Here the question is which of 10 crystals of space group Cmmm gives a maximum zone-centre phonon frequency without LO shift of 818.94 cm⁻¹. A deviation of 20.00 cm⁻¹ is allowed. The maximum zone-centre phonon frequency without LO shift is calculated candidate by candidate, using PET-MAD-S 1.6 in UPET.

The mean nearest-neighbour distance of every candidate is known from earlier calculations. Here they are.

```
candidate  mean nearest-neighbour distance (Å)
ZrTi2NbN4                               2.1875
NbAsF                                   2.3025
NbPF                                    2.2785
ThTiB4                                  2.0625
Nb4CN3                                  2.1668
TiWC                                    2.0667
W2MoO9                                  1.8960
Ta2O5                                   1.9341
NbNF                                    2.0451
Cd6Te5Se                                2.9548
```

Earlier results for crystals of space group Cmmm show a trend. Those with a larger mean nearest-neighbour distance mostly have a lower maximum zone-centre phonon frequency without LO shift. This guides the choice. First comes Cd6Te5Se. Its result is 139.95 cm⁻¹. Too low. The next candidate needs a smaller mean nearest-neighbour distance. That is TiWC, at 2.0667 Å. Its result is 796.73 cm⁻¹. Draw a straight line through the last two results. It reaches the target near a mean nearest-neighbour distance of 2.0367 Å. The closest remaining candidate is NbNF, with 2.0451 Å. Its result is 787.83 cm⁻¹. NbNF shows the limits of the guide. Its result is further from the target. The mean nearest-neighbour distance does not explain everything. The search goes on. A smaller mean nearest-neighbour distance is sought because the last value is too low. The candidate Ta2O5 (1.9341 Å) is taken and gives 820.62 cm⁻¹. The value lies within the tolerance. The crystal we wanted has been found.